## Screening crystals that contain copper for a target mean nearest-neighbour distance

Goal: one of 13 crystals that contain copper with a mean nearest-neighbour distance of 2.61 Å, within 0.03 Å. Candidates are calculated singly with PBEsol in VASP. For every candidate, the mean atomic mass is known in advance and given below.

\begin{tabular}{lr}
\hline
candidate & mean atomic mass (u) \\
\hline
CoCuAgPd (P3m1) & 84.19 \\
SrLaCuBO5 (P4bm) & 42.32 \\
CoCu2Pd3Sn6 (P-3m1) & 101.46 \\
Zn2CuAs2O8 (P-1) & 36.32 \\
Sc2CuAgCl8 (P-4) & 45.41 \\
In2CuCl3 (P-3m1) & 66.59 \\
ZnCuO2 (Pmma) & 40.23 \\
CuAgO (Cmme) & 62.47 \\
Cu4NF (P-43m) & 47.86 \\
CsVCuN2 (P-4m2) & 55.08 \\
NiCu3 (C2/m) & 62.33 \\
CuMo (P4/mmm) & 79.75 \\
CuSe (P6\_3/mmc) & 71.26 \\
\hline
\end{tabular}

In earlier results for crystals that contain copper, the mean nearest-neighbour distance was mostly larger when the mean atomic mass was higher. This guides the search. First I calculate Sc2CuAgCl8 and get 2.33 Å. Since this falls short, the next candidate should have a higher mean atomic mass. I choose NiCu3, at 62.33 u, and get 2.49 Å. From the last two results, a linear estimate puts the target at a mean atomic mass of about 75.02 u. Among the remaining crystals, CuSe is closest with 71.26 u. It gives 2.35 Å. The result for CuSe moved away from the target, against the rule of thumb, so the mean atomic mass is not all that counts. I continue the search. Since the value falls short of the target, CoCuAgPd was taken next because of its higher mean atomic mass of 84.19 u. The result is 2.50 Å. A straight line through the last two results puts the target at a mean atomic mass of about 93.67 u. Of the candidates left, CoCu2Pd3Sn6 comes nearest, with 101.46 u, and it gives 2.62 Å. That matches the target of 2.61 Å within the tolerance, and I stop after five runs.